At what biaxial strain in the (001) plane is the minimum direct gap of Mg3BN3 (P4/mmm) 0.673 eV, to within 0.010 eV? We find out with PBEsol calculations in Quantum ESPRESSO 7.5. Runs are possible only at -3, -2, -1 and 0 %.

A run at -2 % opens the search with 0.581 eV. The value lies below the target, and a single point gives no direction. We therefore try 0 % and get 0.408 eV.

A linear estimate places the target at about -3.1 %. Since -3 % is the nearest available setting, the next run uses it and gives 0.670 eV. This lies within the tolerance, so the search ends after three runs.